This search looks for the pressure that brings the mean nearest-neighbour distance of Al3Ga2P5 (I-4m2) to 2.3749 Å, within 0.0030 Å, using GFN1-xTB in tblite. We can run at 0, 1.5, 3, 4.5 and 6 GPa, nothing in between.

Starting at 0 GPa: 2.4134 Å. Pressure usually brings the atoms closer together. With the current value too high, that points to 3 GPa, which gives 2.3812 Å. The last step went the right way but not far enough, so the next run is at 4.5 GPa, further on. It gives 2.3674 Å. No setting meets the target of 2.3749 Å. The results of 3 GPa and 4.5 GPa, neighbouring settings, lie on either side of it, but neither is within the tolerance. Closest is 3 GPa, with 2.3812 Å. A straight line between the two results reaches 2.3749 Å at about 3.7 GPa.